Target: a strain normal to the plane of 0.338 % for AlN (wurtzite), within 0.060 %. The setting varied is biaxial strain in the (0001) plane, and each run uses PBEsol in Quantum ESPRESSO. Runs can be performed only at -1, -0.5, +0.5 and +1 %.

The search starts at −1 %, which gives 0.587 %. +0.5 % is chosen next because the value is too high and a crystal that is stretched in a plane usually gets thinner across it. It gives −0.301 %. A straight line through the last two runs reaches the target at about −0.58 %. The nearest available setting is −0.5 %, which gives 0.298 %. That is close enough to 0.338 %, and the search finishes here.